Finding the share of In replaced by Al that gives In2PN (Pmc2_1) the wanted density

Let's find which share of In replaced by Al brings the density of In2PN (Pmc2_1) to 3.171 g/cm³, within 0.100 g/cm³. The calculations use PET-OMat-S in UPET 0.3.1. Runs exist for 0, 25, 62.5, 87.5 and 100 %. Those are the only settings we can pick from.

At 100 %, the first calculation comes out at 2.739 g/cm³. So the opening run was at the edge of the range, and it gave too low a value. There is no room to go further out, which means every remaining candidate is on one side. We take 62.5 % next and get 4.047 g/cm³. If we draw a straight line through the last two runs, it reaches the target at about 88 %. The nearest setting we can use is 87.5 %, and that gives 3.213 g/cm³. That meets the target of 3.171 g/cm³ within the tolerance. The search took three runs in total.

The runs from the steps above are collected in the table below, in order.

| share replaced (%) | density (g/cm³) |
|---|---|
| 100 | 2.739 |
| 62.5 | 4.047 |
| 87.5 | 3.213 |